The search described below seeks the thickness of a film with (100) faces at which Al2O3 (C2/m) has a minimum direct gap of 4.49 eV, within 0.01 eV, with every run done with PBE+D3 in VASP. Before these calculations, all structures were relaxed with PBEsol. Runs are available at 5.7, 11.5, 17.2 and 22.9 Å and at no other settings, which means the setting in question can only be one of these.

The initial run is made at 22.9 Å and gives 4.55 eV.

The first run sat at one end of the available settings, and its value came out too high. That left settings on one side only, so the search moved to 11.5 Å, which gave 4.49 eV. Since the value is within the tolerance, the search ends at this run, having used two runs in total.